## Matching a wanted minimum direct gap within crystals of space group C2/m

Which of these 13 crystals of space group C2/m has a minimum direct gap of 2.89 eV, within 0.10 eV? We calculate the minimum direct gap one candidate at a time with PBE in CP2K 2026.2.

The mean atomic mass is already known for every candidate and is listed below.

```json
[
  {"candidate": "Li2As3", "mean atomic mass (u)": 48},
  {"candidate": "RbAuBr3", "mean atomic mass (u)": 104},
  {"candidate": "Sc2Al3InN6", "mean atomic mass (u)": 31},
  {"candidate": "MgTiO3", "mean atomic mass (u)": 24},
  {"candidate": "MgHfZnSe4", "mean atomic mass (u)": 83},
  {"candidate": "Sr2ZrGeO6", "mean atomic mass (u)": 44},
  {"candidate": "V2Zn2O7", "mean atomic mass (u)": 31},
  {"candidate": "SiGe", "mean atomic mass (u)": 50},
  {"candidate": "Sc4AlN5", "mean atomic mass (u)": 28},
  {"candidate": "YSc2Al2N5", "mean atomic mass (u)": 30},
  {"candidate": "Y4AlN5", "mean atomic mass (u)": 45},
  {"candidate": "Li5TaO5", "mean atomic mass (u)": 27},
  {"candidate": "K2LaLuS4", "mean atomic mass (u)": 65}
]
```

For crystals of space group C2/m, past results suggest that a smaller minimum direct gap usually comes with a higher mean atomic mass. We pick candidates with that in mind.

The first candidate is RbAuBr3, and it gives 0.76 eV. To bring the value up to the target, we chose a crystal with a lower mean atomic mass, namely K2LaLuS4 at 65 u. The result is 2.41 eV. The straight line through the last two results reaches the target at a mean atomic mass of about 54 u, so SiGe, with 50 u, is next. It comes out at 0.64 eV. Contrary to the rule of thumb, SiGe took us further from the target. Clearly the mean atomic mass doesn't decide everything, and the search goes on. Since we fell short, the next candidate is MgTiO3, whose mean atomic mass is lower at 24 u. It comes out at 2.90 eV. So this is the crystal we were looking for, and the search ends after four runs.